### Screening films that contain antimony by work function

This part of the data set looks for a crystal among 15 films that contain antimony whose work function is 4.849 eV, to within 0.030 eV. Candidates are calculated one after the other with PBEsol in VASP.

The following table lists the candidates together with their mean nearest-neighbour distance, which earlier calculations had already provided.

```
candidate	crystal structure	film	mean nearest-neighbour distance (Å)
Pd3Sb2As4(001)	–	9 Å, Sb at the surface	2.4722
RuSb2(010)	Pnnm	16.7 Å	2.5905
MnNiSb(110)	half-Heusler	10.3 Å	2.4715
RuSbS(001)	P2_1/c	11.5 Å	2.3692
LaSb(110)	rock salt	11.4 Å	3.1790
CeCuSb2(100)	P4/nmm	4.3 Å	2.7588
NbSbF(11-20)	R3m	7.6 Å	2.3414
SnSb(100)	Pmna	9.0 Å	2.9875
CrSb2(001)	Pnnm	7.8 Å	2.6385
Ni3SbAs2(10-10)	–	9 Å, Sb at the surface	2.3781
TaMo2SbN2(110)	P4mm	6.5 Å	2.0678
In2SbAs(100)	–	12 Å, As at the surface	2.8899
LaCuSb2(100)	P4/nmm	6.5 Å	2.8171
Ga5Sb4As(100)	I-4	4.8 Å	2.6536
Sn2Sb2Te5(010)	Cm	9.3 Å	2.9388
```

For films that contain antimony, earlier results show that the mean nearest-neighbour distance and the work function mostly move in opposite directions, with a larger mean nearest-neighbour distance usually meaning a smaller work function. This pattern guided which candidates were tried.

For RuSbS(001), the first crystal tried, the result is 4.671 eV.

Since the value lies below the target, the search moves to a smaller mean nearest-neighbour distance and takes NbSbF(11-20) (2.3414 Å), which yields 4.830 eV.

That result matches the target of 4.849 eV, so this crystal is the one that was sought.